For a set of 12 crystals of space group P-4m2, the task is to find one with a minimum direct gap of 0.9 eV, within 0.1 eV. Candidates are calculated one by one with HSE06 in VASP.

The mean nearest-neighbour distance of each candidate is known from earlier calculations and is listed in the table below.

\begin{tabular}{lr}
\hline
candidate & mean nearest-neighbour distance (Å) \\
\hline
Zn3HgSe4 & 2.50 \\
Al3CuAs2Se2 & 2.44 \\
In3CuP2Te2 & 2.58 \\
GaAgTe2 & 2.69 \\
B2SbP & 2.07 \\
GaBN2 & 1.70 \\
HgPbSe2 & 2.77 \\
Al3CuAs2S2 & 2.36 \\
Al3CuAs2Te2 & 2.51 \\
AgGaS2 & 2.36 \\
Be4Te3Se & 2.37 \\
Nb2Co2SiGe & 2.42 \\
\hline
\end{tabular}

The choice was guided by earlier results for crystals of space group P-4m2, among which those with a larger mean nearest-neighbour distance mostly have a smaller minimum direct gap. GaAgTe2 is calculated first, with a result of 0.5 eV. The value lies below the target. The next candidate, In3CuP2Te2, has a smaller mean nearest-neighbour distance of 2.58 Å and gives 0.8 eV. This crystal is therefore the one the search was looking for.